Among 11 films that contain chromium, we looked for one with a maximum atomic spin moment of 2.40 μB, within 0.03 μB. The maximum atomic spin moment was calculated with LDA in VASP, candidate by candidate. We did not relax the structures here. That had been done earlier with PBEsol. The table shows the density of states near the Fermi level of the candidates, as found in earlier calculations.

```
candidate           crystal structure                     film  DOS within 0.2 eV of the Fermi level (states/eV per atom)
Cr2SbTe(11-20)                  P-6m2                    8.0 Å                                                       0.63
CrSn2(0001)                    P6_422                    7.4 Å                                                       0.80
TiCrN2(110)                    P4/mmm                    8.3 Å                                                       0.72
CrCo2Si(110)                  Heusler                    7.9 Å                                                       1.17
ZnCrTe2(11-20)                   R-3m                    5.9 Å                                                       0.55
Ti2Cr2Sb3P(10-10)                   –   14 Å, P at the surface                                                       0.70
Ti2Cr2Sb3As(10-10)                  –  14 Å, As at the surface                                                       0.66
TiCrSb2(10-10)                  P-3m1                   14.0 Å                                                       0.64
Ta6Cr4C5(11-20)                     –   8 Å, Cr at the surface                                                       0.75
Ti2Cr2BiSb3(10-10)                  –  14 Å, Bi at the surface                                                       0.63
CrPtTe2(11-20)                  P-3m1                    6.2 Å                                                       0.69
```

Earlier results for films that contain chromium showed a pattern. Those with a higher density of states near the Fermi level mostly had a smaller maximum atomic spin moment. This guided the choice.

First came CrPtTe2(11-20). Its maximum atomic spin moment was 3.05 μB.

The result was above the target. We chose CrSn2(0001), whose density of states near the Fermi level was higher at 0.80 states/eV per atom. It gave 3.13 μB.

This time the rule of thumb failed. CrSn2(0001) was further from the target. So density of states near the Fermi level was not all that counted, and we continued. Since the value is too high, a crystal with a higher density of states near the Fermi level is chosen next. This is CrCo2Si(110), with 1.17 states/eV per atom, and it gives 2.41 μB.

That result lay within the tolerance. This was the crystal looked for, found after three runs.